**Control of the mean nearest-neighbour distance of NbRh3 (Cu3Au type) by biaxial strain in the (111) plane**

The target is a mean nearest-neighbour distance of 2.6843 Å ± 0.0040 Å for NbRh3 (Cu3Au type). The required biaxial strain in the (111) plane is found from HISS runs in the unnamed plane-wave code. Calculations are available only at -3, -2, -1 and 0 %.

Starting at 0 % gives 2.7109 Å.

The current value is too high, and stretching a crystal usually moves its atoms apart. The search therefore moves to -1 %, with 2.6838 Å.

With this result within tolerance, the search for 2.6843 Å ends.